At which strain along [0001] under uniaxial stress does the volume per atom of MoN (P6_3/mmc) equal 10.029 Å³, within 0.010 Å³? PBE calculations in VASP 6.6.1 are used to answer this. Runs are available at -4.5, -3, -1.5 and 0 % and at no intermediate or further settings.

The first calculation is done at -3 % and gives 9.968 Å³. So far the result is too low. From physics, stretching a crystal usually gives it more volume. Accordingly, 0 % was run next, and it gave 10.105 Å³. The straight line through the two most recent results crosses the target at about -1.7 %. At -1.5 %, the nearest setting available, the result is 10.034 Å³. This is sufficiently close to the target of 10.029 Å³, so the search ends after three runs.